Goal: find which of 15 crystals of space group Cm has an effective electron mass of 3.90 mₑ, within 0.05 mₑ. Candidates are calculated one at a time with PBEsol in CP2K 2026.2. The minimum direct gap of each candidate is known from earlier calculations:

| candidate | minimum direct gap (eV) |
|---|---|
| Sc2AlGaS5O | 0.648 |
| ZrHfGe2O8 | 3.028 |
| RbPTeH2O3 | 2.707 |
| Al2Ga2InAs5 | 0.534 |
| CsPTeH2O3 | 2.508 |
| Sc3AlO6 | 3.788 |
| ScAl2GaN4 | 3.123 |
| K3TaNb2O9 | 2.337 |
| ZrHf2TiO8 | 3.104 |
| ZrHf3O8 | 4.973 |
| LuIn3O6 | 1.340 |
| KYHg2Cl8 | 2.026 |
| AlGa2BN4 | 2.741 |
| KPTeH2O3 | 2.844 |
| La2TaSbO8 | 3.396 |

Earlier results for crystals of space group Cm show that those with a larger minimum direct gap mostly have a larger effective electron mass. This guides the choice.

1. The first calculation, for KYHg2Cl8, gives 0.82 mₑ.
2. Too low. We move to a larger minimum direct gap and take ZrHf3O8 (4.973 eV), which gives 3.92 mₑ.

This is the crystal that was looked for, and the search ends.